For AlBPN (P3m1), find the strain along [11-20] under uniaxial stress that gives a volume per atom of 11.590 Å³, to within 0.008 Å³. You compute each setting with PET-OMat-S in UPET. For this task, you pick your runs from -1, -0.5, 0, +0.5 and +1 % and from nothing else.

You start at 0 % and obtain 11.649 Å³. So far the result is too high. We know that stretching a crystal usually gives it more volume. This tells us which side to search, and the next run uses −0.5 %, which gives 11.605 Å³. The value moved toward the target but did not reach it. You continue to −1 % and get 11.564 Å³. None of the available settings works. The results for −1 % and −0.5 % enclose the target of 11.590 Å³, and both lie outside the tolerance. Of the two, −0.5 % comes closest with 11.605 Å³. A linear estimate places the target at about −0.68 %.